For 11 crystals of space group P-4m2, the effective hole mass is computed candidate by candidate with PBE in ABINIT 10.8.3 until one reaches 1.4 mₑ within 0.1 mₑ.

Earlier calculations give the minimum direct gap of each candidate:

\begin{tabular}{lr}
\hline
candidate & minimum direct gap (eV) \\
\hline
GaAlSb2 & 0.35 \\
HfSnO4 & 1.85 \\
ZnCdTe2 & 0.71 \\
Al4AsP3 & 1.53 \\
Ba2Zr2N3F3 & 1.79 \\
GaBP2 & 0.76 \\
InAlN2 & 1.06 \\
Al3GaSb2P2 & 0.80 \\
ScNbO4 & 2.15 \\
Ba2Hf2N3F3 & 2.25 \\
GaAlAs2 & 0.85 \\
\hline
\end{tabular}

For crystals of space group P-4m2, a larger effective hole mass is mostly found together with a larger minimum direct gap, according to earlier results. Candidates are chosen accordingly.

Initial candidate: GaAlAs2, with 0.1 mₑ. The value falls short of the target. ScNbO4, whose minimum direct gap is larger at 2.15 eV, is calculated next. It gives 1.4 mₑ. With this result, the crystal matching the target of 1.4 mₑ is found.